**Memo: effective electron mass requirement and candidate selection among crystals that contain lithium**

Question: which of 11 crystals that contain lithium has an effective electron mass of 0.75 mₑ, within 0.02 mₑ? The effective electron mass is calculated for one candidate at a time with PBEsol in VASP 6.6.1.

For each candidate, the band gap is already known from earlier calculations:

```json
[
  {"candidate": "Li2HgSiTeSe3", "structure": "Cm", "band gap (eV)": 0.9},
  {"candidate": "KLiS2", "structure": "P6_3/mmc", "band gap (eV)": 1.6},
  {"candidate": "Li2HgSiTeSe3", "structure": "Cc", "band gap (eV)": 0.9},
  {"candidate": "Li2AlInSe4", "structure": "I-4", "band gap (eV)": 2.2},
  {"candidate": "RbLi2CuO2", "structure": "I4mm", "band gap (eV)": 2.4},
  {"candidate": "NaLiH4N2", "structure": "Fdd2", "band gap (eV)": 2.2},
  {"candidate": "Li4Al3GaC4", "structure": "P-43m", "band gap (eV)": 1.0},
  {"candidate": "Cs3RbLi2In2Cl12", "structure": "R3m", "band gap (eV)": 3.3},
  {"candidate": "LiAg3S2", "structure": "Ibam", "band gap (eV)": 1.4},
  {"candidate": "LiMg5O3F5", "structure": "R3m", "band gap (eV)": 3.9},
  {"candidate": "NaLiNb2O6", "structure": "R3m", "band gap (eV)": 2.5}
]
```

For crystals that contain lithium, earlier results link a larger band gap to a larger effective electron mass in most cases. The choice of candidates follows that trend.

RbLi2CuO2 was calculated first and gives 0.71 mₑ. Next, NaLiNb2O6, picked for its larger band gap of 2.5 eV because the last value was too low. It returns 0.75 mₑ. The crystal meets the requirement, so no further candidates are checked. Total: two runs.